Searching crystals of four elements for the desired density

The aim here is to find which of 11 crystals of four elements has a density of 5.6 g/cm³ within 0.1 g/cm³, calculating the density with r2SCAN in the unnamed plane-wave code for one candidate at a time. The following table gives the known mean atomic mass of each candidate.

| candidate | structure | mean atomic mass (u) |
|---|---|---|
| MgH2SO5 | C2/c | 15 |
| Si8GeSn2C5 | P3m1 | 37 |
| K2La2Si3O10 | I4/mmm | 35 |
| Ag2HgGeSe4 | I-42m | 101 |
| LiHf2FeO6 | Amm2 | 52 |
| Ca2ZrTiO6 | I4/m | 32 |
| Si8Ge2SnC | Cm | 42 |
| Ga2InBSb4 | P3m1 | 94 |
| VWMoC | P3m1 | 86 |
| Ti4In2BO | P-3m1 | 56 |
| MgZnCd2O4 | P3m1 | 47 |

Earlier results for crystals of four elements show that those with a higher mean atomic mass mostly have a higher density, and this guided the choice of candidates.

Starting with MgH2SO5, the calculation yields 2.6 g/cm³. The value is too low, which points to a crystal with a higher mean atomic mass, and LiHf2FeO6, whose mean atomic mass is 52 u, yields 6.3 g/cm³. A linear estimate from the two latest results places the target near a mean atomic mass of 45 u, so MgZnCd2O4, whose mean atomic mass of 47 u is the closest among those remaining, is next. It gives 5.6 g/cm³. That matches 5.6 g/cm³ within the tolerance, so this crystal is the one being looked for.